Finding the strain along [001] under uniaxial stress that gives MgSiN2 (I-42d) a chosen transverse strain

This search asks which strain along [001] under uniaxial stress gives MgSiN2 (I-42d) a transverse strain of −0.65 %, with a tolerance of 0.06 %. The answer comes from a series of calculations with PBEsol in the unnamed plane-wave code. Only -1.6, -0.8, +0.8 and +1.6 % are available as settings for the runs, and any answer must be chosen from among them.

Our first calculation, at −1.6 %, yields 0.61 %. Since the result so far is too high and since a crystal that is stretched in one direction usually shrinks across it, the sensible next step is −0.8 %. Running it gives 0.30 %.

From a linear estimate based on the latest two runs, the target should be reached at about +1.65 %. We choose +1.6 % as the nearest setting and obtain −0.61 %. That result is close enough to the target, −0.65 %, and the search ends after three runs.